Finding the biaxial strain in its plane that gives Sb2TeSe2 (single layer) a set band gap

We want to find the biaxial strain in its plane at which the band gap of Sb2TeSe2 (single layer) reaches 0.67 eV, within 0.02 eV. We answer this with calculations using PBE in FLEUR. The structures used here come from an earlier relaxation with r2SCAN. Only the following settings are possible for the runs: -3, -1.5, 0, +1.5 and +3 %.

We begin with a run at 0 %. It gives 0.79 eV. This is too high. One run does not show which way to go. So we make a second run at −3 %. It gives 0.96 eV. From the last two runs, a straight line puts the target near +2.1 %. We use +1.5 %, which is nearest. This gives 0.67 eV. This result is within the tolerance. The search took three runs in total.